Here we're looking for the share of Mo replaced by Ta that gives MoAs2 (C2/m) a lattice parameter a of 9.074 Å, within 0.004 Å. The calculations are done with PBEsol in VASP. Keep in mind that the choices are 0, 8.33, 16.67 and 25 %. We can't do a run at any other setting.

We start at 16.67 % and get 9.094 Å. That's too high, and from one run we can't tell which way to go, so we try 8.33 %. It gives 9.072 Å. That's within the tolerance of the target, so we can stop here. For the record, interpolation between the runs puts exactly 9.074 Å at about 9.09 %.